## Pressure as a control on the lattice parameter a of Ru (hcp)

At which pressure would the lattice parameter a of Ru (hcp) come to 2.7082 Å, within 0.0010 Å? We answered this with GFN1-xTB runs in tblite. The available runs covered 0, 2, 4 and 6 GPa and no other settings.

The search began at 0 GPa, with a result of 2.7326 Å. So far the value had been too high. As pressure usually shortens the lattice parameters, the search continued at 2 GPa, where the result was 2.7241 Å. A linear estimate from the last two runs put the target near 5.7 GPa, so we ran at 6 GPa, the closest setting available. It gave 2.7081 Å. It was within the tolerance, so the search stopped there.

For reference, the table gives every run in the order it was made.

| pressure (GPa) | a (Å) |
|---|---|
| 0 | 2.7326 |
| 2 | 2.7241 |
| 6 | 2.7081 |